Suppose we need the mean nearest-neighbour distance of NaInSe2 (R-3m) to be 2.794 Å, within 0.002 Å. Calculations with PBEsol in GPAW tell us which biaxial strain in the (0001) plane achieves this. Calculations are available only at the following settings: -3.6, -2.4, -1.2 and 0 %.

We begin at 0 % and obtain 2.819 Å.

The value so far is too high. Since stretching a crystal usually moves its atoms apart, the next setting to try is -2.4 %, which gives 2.793 Å.

That is close enough to the target of 2.794 Å, and the search stops.

If exactly 2.794 Å is wanted, interpolation between the runs suggests about -2.31 %.